Here there are 10 crystals of space group R-3m, and the goal is the one whose volume per atom comes to 11.698 Å³, within 0.500 Å³. Each candidate is calculated separately with PBE, using the unnamed plane-wave code.

For every candidate the mean atomic mass is already known, and here it is:

| candidate | mean atomic mass (u) |
|---|---|
| GeC | 42.3 |
| Au4Ru | 177.8 |
| Pb4SeS3 | 125.5 |
| Al2Ni3Cu3 | 52.6 |
| LiIn2Ag2 | 90.5 |
| CoCuSi4 | 39.1 |
| MnW | 119.4 |
| CuAuO2 | 73.1 |
| Si2B13 | 13.1 |
| NaLuSe2 | 89.0 |

Earlier results for crystals of space group R-3m show that a higher mean atomic mass mostly goes with a larger volume per atom, and we use that to pick the next candidate.

The first calculation is for CuAuO2, and the result is 14.718 Å³. The result is too high, so a crystal with a lower mean atomic mass comes next: Al2Ni3Cu3, with a mean atomic mass of 52.6 u. It gives 11.960 Å³. So the search stops here, since this crystal is the one we were after, found after two runs.